To find, among 12 crystals with the rock-salt structure, the one with a lattice parameter a of 4.2653 Å, within 0.0600 Å, I calculated the candidates one by one using BLYP+D3(BJ) in GPAW. Below is a table of the candidates with their mean atomic mass, known in advance.

```
candidate,mean atomic mass (u)
SnAs,96.82
CdO,64.20
ScAs,59.94
NiO,37.35
NbW,138.37
TiTe,87.73
HfC,95.25
MnS,43.50
NbC,52.46
YSb,105.33
ZrS,61.64
TiC,29.94
```

The choice was guided by earlier results for crystals with the rock-salt structure, where those with a higher mean atomic mass mostly also have a larger lattice parameter a.

To begin with I took ZrS, which gave 5.1678 Å. This was too high, which called for a lower mean atomic mass. I chose TiC at 29.94 u, and the result was 4.2866 Å. This is therefore the crystal the search was meant to find, reached after two runs.